The question is which biaxial strain in the (001) plane brings the mean nearest-neighbour distance of Hf3CN2 (C2/m) to 2.231 Å, within 0.004 Å. Calculations with r2SCAN in VASP answer it. The available settings are -3, -2, -1 and 0 %. No others can be run.

At 0 %, the first result is 2.259 Å. So far the result is too high. Since stretching a crystal usually moves its atoms apart, the next setting is -2 %. It gave 2.224 Å. The target is bracketed by -2 % and 0 %. The setting -1 % sits between them and gives 2.243 Å. The search finds no suitable setting. -2 % and -1 % are adjacent, and 2.231 Å lies between their results. Both miss the tolerance. The best of the two is -2 %, at 2.224 Å. A linear estimate places the target at about -1.6 %.